The aim of this search is a mean nearest-neighbour distance of 2.0014 Å within 0.0400 Å among 9 crystals that contain bismuth. The mean nearest-neighbour distance of each candidate was calculated individually with PET-MAD-S 1.6 in UPET 0.3.1. Each candidate's mean atomic mass is known in advance, as shown in the table below.

| candidate | structure | mean atomic mass (u) |
|---|---|---|
| Ca2ZnBi2 | Ibam | 113 |
| ScGe4Bi3Te10 | Pm | 124 |
| LaAl2BiO6 | I-42m | 50 |
| AlBiO3 | R3c | 57 |
| Pb4Bi2PN | Amm2 | 161 |
| TlBiTeSe | R3m | 155 |
| AlInBi2 | Pmmm | 140 |
| K2CuBiF6 | P4/mmm | 46 |
| LiLaBi2O7 | I-4m2 | 61 |

In earlier results for crystals that contain bismuth, the ones whose mean atomic mass is higher mostly have a mean nearest-neighbour distance that is larger. This trend, which I apply only within crystals that contain bismuth, guided the choice.

1. Starting with Pb4Bi2PN, I obtain 2.8139 Å.
2. The value is above the target. Moving to a lower mean atomic mass, I calculated LiLaBi2O7, whose mean atomic mass is 61 u, and found 2.1242 Å.
3. To bring the result down, I turned to LaAl2BiO6, which has a lower mean atomic mass of 50 u. Its result is 2.0170 Å.

This crystal is therefore the one I was looking for.